The task is to find the pressure at which the mean nearest-neighbour distance of AgSiB (P6_3/mmc) reaches 2.2253 Å, to within 0.0020 Å. Calculations with PBEsol in Quantum ESPRESSO are used to answer it. Calculations can only be run at the following settings: 0, 2.5, 5, 7.5 and 10 GPa.

At 0 GPa the result is 2.2635 Å.

Because pressure usually brings the atoms closer together, a value that is too high points towards 2.5 GPa. That setting is run next and yields 2.2498 Å.

Drawing a straight line through the two most recent results puts the target near 7.0 GPa. At 7.5 GPa, the closest available setting, the result is 2.2260 Å.

This meets the target of 2.2253 Å within tolerance. The search is complete after three runs.